Which of 14 crystals of four elements has a formation energy of -0.6051 eV/atom, within 0.1000 eV/atom? The formation energy is calculated with r2SCAN in VASP, one candidate at a time.

The table gives the mean nearest-neighbour distance of the candidates, known from earlier calculations.

| candidate | mean nearest-neighbour distance (Å) |
|---|---|
| Al2In5Sb2N5 (R3m) | 2.1382 |
| La2ScAlSe6 (Fm-3m) | 2.6684 |
| ZrHfTi6N8 (P2/m) | 2.1466 |
| AlGa3As3P (Pmm2) | 2.4242 |
| Al3NiCuPt (Amm2) | 2.5249 |
| TiAl4Co6Mo (I4/mmm) | 2.4599 |
| Zr2Ti2CN3 (R-3m) | 2.2130 |
| Sr2HfTiO6 (C2/m) | 2.0952 |
| K2PO3F (Pnma) | 1.8548 |
| Ti2NbVGe8 (C222) | 2.5997 |
| Ca3ZrSn2O9 (Cmmm) | 2.1402 |
| Mg3ZnSi2O8 (R-3m) | 1.7788 |
| Zn3Pb3Te5S (P3m1) | 2.7478 |
| SrAgSBr (P4/nmm) | 2.8714 |

The search is guided by a trend seen in earlier results for crystals of four elements: where the mean nearest-neighbour distance is larger, the formation energy is mostly higher as well.

1. For the first candidate, Mg3ZnSi2O8, the formation energy comes out as -2.8623 eV/atom.
2. This is too low, so the next candidate has a larger mean nearest-neighbour distance: AlGa3As3P, at 2.4242 Å. It gives -0.5147 eV/atom.

The result lies within the tolerance, so this crystal is the one sought. The search took two runs.